The maximum gap near the Fermi level of molybdenum-doped crystals and a search for a chosen value

Among 9 molybdenum-doped crystals, I searched for the one whose maximum gap near the Fermi level is 2.048 eV, with a tolerance of 0.070 eV. I calculated the maximum gap near the Fermi level for each candidate in turn using PBE in the unnamed code. The following table shows the distance to the site's neighbours of the candidates, as known from earlier calculations.

```
candidate   crystal structure                             defect  mean distance to neighbours (Å)
NbAu3Se3S                 R3m         Mo-doped, cell of 32 atoms                           2.4399
NaLiNbSbO6                 R3         Mo-doped, cell of 40 atoms                           1.9807
WS2                         –  Mo-doped, sheet, cell of 36 atoms                           2.4201
TaNb2BiO10               Amm2         Mo-doped, cell of 28 atoms                           1.8639
Na3SbSeS3                 R3m         Mo-doped, cell of 32 atoms                           2.2858
VCu3S4                  P-43m         Mo-doped, cell of 32 atoms                           2.2814
KSbO3                     R-3         Mo-doped, cell of 40 atoms                           1.9817
TaNb2N3                    Cm         Mo-doped, cell of 36 atoms                           2.2313
V2ZnO6                     C2         Mo-doped, cell of 36 atoms                           1.7560
```

I chose the next candidate based on earlier results for molybdenum-doped crystals, where a larger distance to the site's neighbours usually comes with a smaller maximum gap near the Fermi level.

For Mo-doped NaLiNbSbO6, the first candidate, I got a maximum gap near the Fermi level of 2.148 eV. To bring the result down, I went to Mo-doped KSbO3, which has a larger distance to the site's neighbours (1.9817 Å). Its result was 2.044 eV. I took this crystal as the answer, having made two runs.